## Screening of crystals that contain zirconium for a target band gap

From a set of 9 crystals that contain zirconium, a crystal with a band gap of 1.95 eV, within 0.10 eV, is to be found by successive PBEsol calculations with GPAW 26.7.0. Prior to these calculations, all structures were relaxed with PBE.

Known values of the mean atomic mass are given for all candidates in the following table.

```
candidate	structure	mean atomic mass (u)
CsZr2P2	I4/mmm	75.5
Mg2ZrSnO6	P4/mmm	35.5
ZrCdB2O6	R-3	32.1
ZrHf2SnO8	P-42m	57.9
ZrCdSb2	P3m1	111.8
ZrTaC	P3m1	94.7
ZrHf2O6	Immm	60.5
ZrHfTiO6	P3m1	46.0
CsZr2BiO6	P4/mmm	62.0
```

The choice of candidates is guided by earlier results for crystals that contain zirconium, in which those with a higher mean atomic mass mostly show a smaller band gap.

A value of 3.41 eV is obtained for ZrHf2O6, the first candidate.

Since this result is too high, a crystal with a higher mean atomic mass is selected next: CsZr2P2, with 75.5 u, which gives 0.00 eV.

Taking a straight line through the preceding two results, a mean atomic mass near 66.9 u is predicted. Among the remaining crystals, CsZr2BiO6 (62.0 u) is nearest and yields 1.90 eV.

CsZr2BiO6 meets the target of 1.95 eV with 1.90 eV, after three runs.